Runs in VASP 6.6.1 with PBEsol are used to find the biaxial strain in the (0001) plane at which the minimum direct gap of Al2AsP (R3m) comes to 1.585 eV, to within 0.040 eV. Runs are possible only at 0, +1.5, +3 and +4.5 %.

The first run, at +1.5 %, gives 1.926 eV.

The value is above the target. With only one run the direction is unclear, so 0 % is tried next, giving 2.123 eV.

On a linear estimate the target lies at about +4.1 %. The nearest setting that can be used is +4.5 %. It gives 1.277 eV.

A straight line through the last two runs reaches the target at about +2.9 %. The nearest available setting, +3 %, gives 1.583 eV.

This is close enough, and the search ends.

Table of runs, in order of calculation.

| strain (%) | minimum direct gap (eV) |
|---|---|
| 1.5 | 1.926 |
| 0 | 2.123 |
| 4.5 | 1.277 |
| 3 | 1.583 |